To find which of 12 crystals that contain oxygen has a density of 4.17 g/cm³ within 0.10 g/cm³, calculations with PBE+U in SIESTA 5.4.2 were carried out candidate by candidate.

For all candidates, the mean atomic mass is known in advance, as listed below.

| candidate | structure | mean atomic mass (u) |
|---|---|---|
| Zr2SnPb3O9 | Amm2 | 71 |
| NaLi3VInO6 | P1 | 25 |
| AlGaCu2O4 | C2/m | 36 |
| CuScO2 | R-3m | 35 |
| Li4VInO6 | Cm | 24 |
| TiSnO3 | cubic perovskite | 43 |
| TiGeO4 | Cmmm | 31 |
| Ba2ZrTiO6 | P4/mmm | 51 |
| ZrTiO4 | P2/c | 34 |
| Ca2ZrTiO6 | C2/m | 32 |
| Mg2SiO4 | spinel | 20 |
| SrTiO3 | I4/mcm | 37 |

Among crystals that contain oxygen, a higher mean atomic mass has been found in earlier results to go mostly with a higher density, and the choice of candidates was guided accordingly. A value of 7.94 g/cm³ was obtained for the first candidate, Zr2SnPb3O9. Too high a result led to the choice of a crystal with a lower mean atomic mass, namely Ca2ZrTiO6 (32 u), which yielded 4.18 g/cm³. The search was accordingly concluded, this crystal being the one that was looked for.